Finding the biaxial strain in the (110) plane that gives BP (zinc blende) a target longitudinal speed of sound

The target here is a longitudinal speed of sound of 11.14 km/s for BP (zinc blende), accepted within 0.02 km/s. Runs at different values of the biaxial strain in the (110) plane are calculated with PBEsol in Quantum ESPRESSO 7.5 until one meets it. Runs are available only at the following settings: -0.75, 0, +0.75 and +1.5 %.

The search starts at 0 %, where the result is 11.35 km/s.

That is higher than needed. To find out which way to go, a second run is made at -0.75 %, with the result 11.45 km/s.

A linear estimate from the last two results places the target near +1.57 %. The next run is therefore at +1.5 %, the closest setting available, and it gives 11.13 km/s.

This value matches 11.14 km/s within the tolerance, which ends the search.